The task is to find a crystal with a band gap of 3.09 eV, within 0.10 eV, among 11 crystals of space group Amm2. Calculations run one by one with WC in Quantum ESPRESSO 7.5. Geometry relaxation was done separately, using PBE. The mean atomic mass is already known for every candidate:

<table>
<tr><th>candidate</th><th>mean atomic mass (u)</th></tr>
<tr><td>KScZr2O6</td><td>36.25</td></tr>
<tr><td>NaScZr2O6</td><td>34.64</td></tr>
<tr><td>BaSn2PbO6</td><td>67.79</td></tr>
<tr><td>Ba2HfTiO6</td><td>59.70</td></tr>
<tr><td>Ta2Co3Mo3</td><td>103.32</td></tr>
<tr><td>BaCaLi2Zn2</td><td>53.67</td></tr>
<tr><td>MgZn3O4</td><td>35.56</td></tr>
<tr><td>WSiGe</td><td>94.85</td></tr>
<tr><td>Sc2ZrRu3P3</td><td>64.14</td></tr>
<tr><td>Hf3NbO8</td><td>63.03</td></tr>
<tr><td>RbLaZr2O6</td><td>50.28</td></tr>
</table>

Known trend for crystals of space group Amm2: as mean atomic mass rises, band gap mostly falls. The choice of candidates follows this.

Candidate 1 is Sc2ZrRu3P3. The calculated band gap is 0.00 eV. Too low. So the next pick has a lower mean atomic mass. NaScZr2O6, with 34.64 u, gives 3.12 eV. This is the crystal that was looked for. The search ends here.